The aim is to find the share of Si replaced by Ge that brings the Poisson's ratio of Si (diamond) to 0.2854, within 0.0040. We answer this with SevenNet-0 in SevenNet 0.13.0. The available settings are limited to 0, 25, 50, 87.5 and 100 %.

At 0 %, the first calculation yields 0.2780. The result at the extreme setting lies below the target, which leaves settings on a single side. Of these, 50 % is the next to run, and it returns 0.3201.

Since the results at 0 % and 50 % bracket the target, we calculate at 25 % in between and obtain 0.2874. This lies within the tolerance of the target, and the search ends here. Interpolating between the runs, we estimate that exactly 0.2854 is reached at about 19.7 %.

All runs from the procedure above appear in the following table in the order we carried them out.

| share replaced (%) | Poisson's ratio |
|---|---|
| 0 | 0.2780 |
| 50 | 0.3201 |
| 25 | 0.2874 |